### Tuning the volume per atom of WSnO5 (Cc) by pressure

The question is at which pressure the volume per atom of WSnO5 (Cc) reaches 11.48 Å³, within 0.03 Å³. We answer it with r2SCAN calculations in VASP. No settings other than 0, 2, 4 and 6 GPa can be used for a run.

The first run, at 0 GPa, gives 12.04 Å³. Known from physics: pressure lowers the volume per atom. With the current value too high, the search moves to 4 GPa and obtains 11.65 Å³.

The last two runs, joined by a straight line, point to roughly 5.7 GPa. At 6 GPa, the nearest setting available, the result is 11.49 Å³. With this, the target of 11.48 Å³ is met within the tolerance, and the search stops.

For reference, all runs are collected in the following table in the order they were carried out.

| pressure (GPa) | volume per atom (Å³) |
|---|---|
| 0 | 12.04 |
| 4 | 11.65 |
| 6 | 11.49 |